## Picking a crystal with a given net spin moment per atom from films that contain cobalt

Goal: among 15 films that contain cobalt, find one whose net spin moment per atom is 0.407 μB, allowing 0.050 μB either way. We run LDA in VASP for one candidate at a time. All geometries were relaxed with PBEsol beforehand.

From previous calculations, we already know the density of states near the Fermi level of every candidate. They are listed below.

| candidate | crystal structure | film | DOS within 0.2 eV of the Fermi level (states/eV per atom) |
|---|---|---|---|
| Co2Rh(001) | Immm | 15.4 Å | 1.70 |
| CaCo2As2(101) | I4/mmm | 11.0 Å | 0.76 |
| Co3Si2(11-20) | P-6m2 | 7.5 Å | 1.08 |
| Zn2Co3Pt15(111) | – | 11 Å, Zn at the surface | 1.36 |
| CoPdGe(100) | P4/nmm | 8.9 Å | 1.01 |
| MnAlCo2(110) | Heusler | 9.9 Å | 1.03 |
| KMnCoAs2(100) | I-4m2 | 7.6 Å | 0.47 |
| VCo2Sn(110) | Heusler | 8.4 Å | 1.08 |
| MnCdCoSi(110) | P4mm | 3.9 Å | 1.21 |
| CoNi(11-20) | WC type | 6.1 Å | 1.49 |
| Al2CoCu(110) | P4/mmm | 8.1 Å | 0.56 |
| AlCoCu(110) | half-Heusler | 7.7 Å | 0.95 |
| CoWSi(110) | – | 8 Å, W at the surface | 1.22 |
| La2Co2Se2O3(100) | I4/mmm | 6.0 Å | 0.62 |
| Co3Ni3Pd2Pt(11-20) | – | 8 Å, Pt at the surface | 1.38 |

For films that contain cobalt, earlier results suggest that the density of states near the Fermi level and the net spin moment per atom tend to rise together: a higher density of states near the Fermi level mostly means a larger net spin moment per atom. That guides which candidate to try. Starting with CoWSi(110), we get 0.000 μB. That is too low. The next candidate, CoNi(11-20), has a higher density of states near the Fermi level (1.49 states/eV per atom) and gives 1.215 μB. Drawing a straight line through the last two points, the target should be near a density of states near the Fermi level of 1.31 states/eV per atom. We take Zn2Co3Pt15(111) (1.36 states/eV per atom), the nearest one left, and get 0.386 μB. So this crystal matches within the tolerance, and the search stops here.